The task is to find, among 12 crystals of space group R3, one whose formation energy is -2.5658 eV/atom, within 0.1000 eV/atom. I calculate candidates one by one with PBE in the unnamed code. We already have the volume per atom for every candidate from earlier calculations. They are:

\begin{tabular}{lr}
\hline
candidate & volume per atom (Å³) \\
\hline
LiHf2FeO6 & 11.69 \\
Ta3W4 & 16.88 \\
TiNi4Si3 & 12.11 \\
Mg2HfSiO6 & 10.27 \\
TiNbMn2O6 & 11.34 \\
YV3O6 & 11.04 \\
Al2In7Ni6 & 17.35 \\
TiTaMn2O6 & 11.46 \\
TiVMn2O6 & 10.59 \\
Al3GaSe6 & 21.33 \\
TiMn2MoO6 & 11.08 \\
Si7Sn & 19.91 \\
\hline
\end{tabular}

Among crystals of space group R3, a larger volume per atom mostly goes with a higher formation energy, according to earlier results. That guides which candidate I try.

1. For Al2In7Ni6, the first candidate, the formation energy comes out at -0.2153 eV/atom.
2. That is too high, so I take a crystal with a smaller volume per atom next: Mg2HfSiO6, whose volume per atom is 10.27 Å³. It gives -2.8507 eV/atom.
3. A linear estimate places the target at a volume per atom near 11.04 Å³. Among the remaining crystals, YV3O6 with 11.04 Å³ is closest. It gives -2.5202 eV/atom.

It falls within the tolerance, so this crystal is the one, found after three runs.